For GaTe (single layer), we look for the strain along the line at right angles to a shortest lattice vector under uniaxial stress that gives an effective hole mass of 1.74 mₑ, accepting a deviation of 0.02 mₑ. The runs are done with GPAW 26.7.0 at the r2SCAN level. For this question, only the settings 0, +1.5, +3 and +6 % are open to us in the runs.

Run 1 is made at +3 %. Result: 1.49 mₑ.

Too low. To learn the direction, we make a second run at +6 %, which yields 1.33 mₑ.

A straight line through the two latest points gives about −1.7 %. We run the nearest available setting, 0 %, and get 1.73 mₑ.

The target is reached within the tolerance after three runs, and the search is complete.